At which pressure does the lattice parameter b of CoCuAu2 (C2/m) reach 2.7581 Å? A deviation of 0.0020 Å is allowed. The runs use CHGNet 0.3.0 in the chgnet package. The settings at which a calculation may be performed are restricted to 0, 3, 6 and 12 GPa.

A first calculation at 0 GPa gives 2.7744 Å.
So far the result was too high. It is known that pressure usually shortens the lattice parameters. That pointed to 3 GPa as the next setting. The run gave 2.7654 Å.
Draw a straight line through the last two results. It meets the target near 5.4 GPa. The closest setting is 6 GPa, which gives 2.7593 Å.
This result is within the tolerance. In total the search used three runs.

Here are all the runs described above. They are listed in the order they were made.

| pressure (GPa) | b (Å) |
|---|---|
| 0 | 2.7744 |
| 3 | 2.7654 |
| 6 | 2.7593 |